The question for this part of the work was at what share of V replaced by Mo the density of states near the Fermi level of V3Ge (Pm-3n) comes to 1.100 states/eV per atom, within 0.009 states/eV per atom. We answered it with r2SCAN calculations in the unnamed code. The set of settings we were able to run comprises 0, 4.17, 8.33 and 16.67 % and nothing else.

The first run, at 4.17 %, gave 1.149 states/eV per atom. The result lay too high. To learn which way to move, we ran a second calculation at 0 %, giving 1.200 states/eV per atom. A straight line through the last two runs reaches the target at about 8.2 %. The nearest available setting is 8.33 %, and the run there gave 1.098 states/eV per atom. The result matches the target of 1.100 states/eV per atom within the tolerance, and with three runs made the search was finished.

All of the runs described above appear in the next table, listed in the sequence in which they were made.

| share replaced (%) | DOS within 0.4 eV of the Fermi level (states/eV per atom) |
|---|---|
| 4.17 | 1.149 |
| 0 | 1.200 |
| 8.33 | 1.098 |